# Finding the pressure that gives Sr2VFeO6 (P4/mmm) the wanted lattice parameter c

For Sr2VFeO6 (P4/mmm), I'm looking for the pressure that gives a lattice parameter c of 7.47 Å ± 0.01 Å, using PBEsol in VASP 6.6.1. Calculations were possible at 0, 4, 8 and 16 GPa, and at no other settings.

At 0 GPa the result is 7.60 Å.

The value so far is too high. Since pressure usually shortens the lattice parameters, the next run goes to 8 GPa, which gives 7.47 Å.

Close enough to the target of 7.47 Å. Done after two runs.